The question was at which biaxial strain in the (0001) plane the band gap of CaCN2 (R-3m) would come to 6.70 eV, with a tolerance of 0.01 eV. Calculations with GLLB-SC in GPAW 26.7.0 were used to answer it. The calculations started from crystal structures that had been relaxed with r2SCAN. The available settings were -0.8, 0, +0.8 and +1.6 %, and no runs were made at other values.

At 0 %, the first calculation gave 6.67 eV. This came out too low, but one run alone did not show the direction, so a second run followed at +0.8 %, giving 6.63 eV.

A linear estimate from the last two runs put the target at about -0.60 %, so we ran at -0.8 %, the closest setting available. It gave 6.70 eV. That result was close enough to 6.70 eV, so the search stopped after three runs.

For reference, the runs described above are given below in the order in which they were performed.

| strain (%) | band gap (eV) |
|---|---|
| 0 | 6.67 |
| 0.8 | 6.63 |
| -0.8 | 6.70 |